We seek the thickness of a film with (110) faces for which the mean nearest-neighbour distance of Cs2PbCl6 (Fm-3m) equals 2.805 Å within 0.001 Å. The calculations are done with PBE using CP2K. The set of possible settings was limited to 3.8, 7.7, 11.5 and 15.3 Å.

Run one is at 15.3 Å, with a result of 2.830 Å. Since the first setting lies at one end of the range, a result that is too high leaves only one side open. The search moves to 11.5 Å. This run gives 2.826 Å. The last step went the right way but not far enough. The next run is at 3.8 Å, further on. It gives 2.802 Å. The target lies between the results at 3.8 Å and 11.5 Å. The next run is at 7.7 Å, between them. It gives 2.805 Å. The tolerance is met, and the search stops after four runs.